Which of 14 crystals that contain tellurium has a volume per atom of 27.34 Å³, within 0.40 Å³? Candidates are calculated one by one with PBE in Quantum ESPRESSO. Known mean atomic mass for each candidate:

| candidate | mean atomic mass (u) |
|---|---|
| Zn3Cd2TeS4 (R3m) | 67.7 |
| NaLiTe2 (P6_3/mmc) | 71.3 |
| BaZrTe3 (P6_3/mmc) | 122.3 |
| Na6TeC (P-6m2) | 34.7 |
| ZnBeTeSe (P3m1) | 70.2 |
| Zn3Te2Se (I-4m2) | 88.4 |
| Zr2InTe3 (P-3m1) | 113.3 |
| Zn4Te3Se (P-43m) | 90.4 |
| CaTe (rock salt) | 83.8 |
| Ge2BiSbTe5 (P1) | 123.8 |
| Cd4Te3Se (P6_3mc) | 113.9 |
| MnZnTe2 (P-3m1) | 93.9 |
| SnTe (rock salt) | 123.2 |
| MgCdTeS (R3m) | 74.1 |

The choice follows a trend seen before in crystals that contain tellurium. A higher mean atomic mass there mostly means a larger volume per atom.

Run 1, Zn3Cd2TeS4: 24.21 Å³. This lies below the target. A crystal with a higher mean atomic mass is tried next: Zn3Te2Se, at 88.4 u. The result is 27.44 Å³. That matches the target of 27.34 Å³, so this crystal is the answer. Search closed after two runs.